Step by step: matching a target effective hole mass among crystals that contain silver

We have 8 crystals that contain silver, and we want to find one with an effective hole mass of 0.956 mₑ, within 0.020 mₑ. The effective hole mass is calculated with mBJ in VASP 6.6.1, one candidate at a time. The atomic positions and cell shapes come from an earlier relaxation with PBE.

Here are the candidates together with their band gaps, taken from earlier calculations.

| candidate | band gap (eV) |
|---|---|
| ZnAg2O2 (P2_1/c) | 0.551 |
| YAgO2 (R-3m) | 2.745 |
| Al5AgSe8 (F-43m) | 1.000 |
| TaNbAg2O6 (P4/m) | 1.537 |
| K2AgSb (Cmcm) | 1.912 |
| Li6AgBiO6 (R-3m) | 2.172 |
| CuAg2TeS3I (Cm) | 1.325 |
| AgHgAsS3 (Cc) | 1.783 |

Let us use what is already known about crystals that contain silver. For these crystals, earlier results show that a larger band gap mostly comes with a larger effective hole mass, and this helps us decide which candidate to try. To begin, we calculate Li6AgBiO6 and obtain an effective hole mass of 1.259 mₑ. The result is above the target. Moving to a smaller band gap leads to TaNbAg2O6, whose band gap is 1.537 eV. The calculation gives 1.416 mₑ. Against our expectation, TaNbAg2O6 lands further from the target. This reminds us that the band gap is not the whole story. We carry on with the search. Since the value exceeds the target, the next candidate should have a smaller band gap. The calculation for ZnAg2O2, whose band gap is 0.551 eV, gives 0.880 mₑ. Since the value is too low, a crystal with a larger band gap is chosen next. This is Al5AgSe8, with 1.000 eV, and it gives 0.955 mₑ. That is within the tolerance, which means we have found the crystal we wanted.